Among 12 crystals of space group P-6m2 that contain ruthenium, we seek one whose c-axis product of resistivity and mean free path is 7.444 ×10⁻¹⁶ Ω m², to within 0.200 ×10⁻¹⁶ Ω m². Runs in VASP with PBE give the c-axis product of resistivity and mean free path candidate by candidate.

From earlier calculations, the candidates have the following volumes per atom:

```
candidate  volume per atom (Å³)
Ni2CuRu                  12.058
Co2NiRu                  11.762
NiIrRu2                  13.388
Co3Ru                    11.746
NiPtRu2                  13.653
CoRhRu2                  13.141
NiRu5                    13.384
RuRe                     14.365
IrRu                     14.157
CoRu2Mo                  13.666
ZrRuN2                   11.156
CoNiRu2                  12.416
```

In crystals of space group P-6m2 that contain ruthenium, a larger volume per atom usually comes with a smaller c-axis product of resistivity and mean free path, according to earlier results. The search relies on this.

The first candidate is NiIrRu2, with a c-axis product of resistivity and mean free path of 6.595 ×10⁻¹⁶ Ω m². The result falls short of the target. We move to a smaller volume per atom and pick CoRhRu2 (13.141 Å³), which gives 8.094 ×10⁻¹⁶ Ω m². A straight line through the last two results puts the target at a volume per atom of about 13.248 Å³. Of the remaining candidates, NiRu5 comes closest (13.384 Å³) and gives 7.403 ×10⁻¹⁶ Ω m². This is the crystal sought. The search takes three runs in all.